# The pressure at which SrCaSn2O6 (P4/mmm) reaches the wanted lattice parameter a

We looked for the pressure that brings the lattice parameter a of SrCaSn2O6 (P4/mmm) to 4.026 Å, with a tolerance of 0.002 Å, using PBEsol in the unnamed code. The runs were limited to 0, 1.5, 3 and 6 GPa, so no other settings were available to us.

At 0 GPa, the result is 4.039 Å.

Our current value is too high. From physics we expect that pressure usually shortens the lattice parameters. Following that, we chose 1.5 GPa, and it gave 4.027 Å.

That lies within the tolerance of the target, so no more runs are needed.